A crystal with a substitution energy of -0.436 eV, within 0.040 eV, was sought among 11 iodine-doped crystals. The substitution energy was calculated for one candidate after another with MACE-MPA-0+D3(BJ) in MACE.

The table below gives the distance to the site's neighbours for each candidate, as obtained in earlier calculations.

| candidate | crystal structure | defect | mean distance to neighbours (Å) |
|---|---|---|---|
| Zn3Cd3TeSe5 | P3m1 | I-doped, cell of 36 atoms | 2.9042 |
| ZrHfSe4 | P-3m1 | I-doped, cell of 36 atoms | 2.9876 |
| WSe2 | P6_3/mmc | I-doped, cell of 24 atoms | 2.7812 |
| ZrHf2Se6 | P-3m1 | I-doped, cell of 36 atoms | 2.9501 |
| MoS2 | R3m | I-doped, cell of 48 atoms | 2.7180 |
| Sb2Se3 | Pnma | I-doped, cell of 40 atoms | 3.1737 |
| ZnHg3Se2S2 | Pmm2 | I-doped, cell of 32 atoms | 3.0156 |
| Zr2Hf3SeS9 | Cm | I-doped, cell of 30 atoms | 2.9501 |
| Ga4SeS3 | P3m1 | I-doped, cell of 32 atoms | 2.7208 |
| WMoSe4 | Pmma | I-doped, cell of 24 atoms | 2.7355 |
| As2Te3 | C2/m | I-doped, cell of 30 atoms | 3.2017 |

For iodine-doped crystals, a larger distance to the site's neighbours has been found in earlier results to go mostly with a lower substitution energy. The choice was guided by this. First, I-doped ZrHfSe4 was calculated, with a result of -0.218 eV. To bring the result down, I-doped ZnHg3Se2S2 was taken next, as its distance to the site's neighbours of 3.0156 Å is larger. It gave -0.237 eV. Too high a result was obtained, and the next candidate, I-doped Sb2Se3, was picked for its larger distance to the site's neighbours of 3.1737 Å. Its result is -0.295 eV. The result exceeded the target, and I-doped As2Te3, whose distance to the site's neighbours was 3.2017 Å, was chosen for its larger distance to the site's neighbours. It gave -0.445 eV. This lies within the tolerance, and the search was stopped after four runs, with this crystal as the result.